Calculations with PBE in Quantum ESPRESSO were used to establish the biaxial strain in the (001) plane at which Fe2Co2N (P4/mmm) attained a maximum atomic spin moment of 2.09 μB, with a tolerance of 0.01 μB. The grid of settings comprised -3.6, -2.4, -1.2 and 0 % only.

Starting at 0 %, we obtained 2.23 μB.

Since the result from the extreme setting used first was too high, all remaining candidates lay on one side of it. The run with -2.4 % followed and yielded 2.09 μB.

This lay close enough to the target of 2.09 μB, and the search stopped after two runs.